For KAg2PS4 (I-42m), the pressure is sought at which the band gap equals 2.373 eV, with a tolerance of 0.020 eV. The values are obtained from calculations with HSE06@PBE in GPAW 26.7.0. The calculations rest on crystal structures obtained beforehand by relaxation with PBEsol. The set of permitted settings comprises 0, 2, 4 and 6 GPa and nothing beyond these.

At 2 GPa, the first run produces a value of 2.266 eV.

This value is too low, and a single run does not indicate in which direction to proceed. A second run is therefore made at 0 GPa, giving 2.373 eV.

With this result the target of 2.373 eV is met within the tolerance, and the search is complete.